# Search for the thickness of a hydrogen-capped film with (110) faces that gives C (diamond) a target electron affinity

For C (diamond), the thickness of a hydrogen-capped film with (110) faces is varied until the electron affinity equals 1.082 eV within 0.006 eV. All runs use PBEsol in GPAW 26.7.0. Only the settings 3.8, 10.1, 16.4 and 22.7 Å can be used for runs.

The first run is made at 16.4 Å. Result: 0.959 eV.

This is too low. With one run, the direction is not yet known, so a second run is made at 10.1 Å, giving 0.960 eV.

The direction was right, the step too short. The next run, at 3.8 Å, gives 1.080 eV.

This is within the tolerance of the target, and the search ends.

For reference, the runs are tabulated below in the order in which they were made.

```
thickness (Å)	electron affinity (eV)
16.4	0.959
10.1	0.960
3.8	1.080
```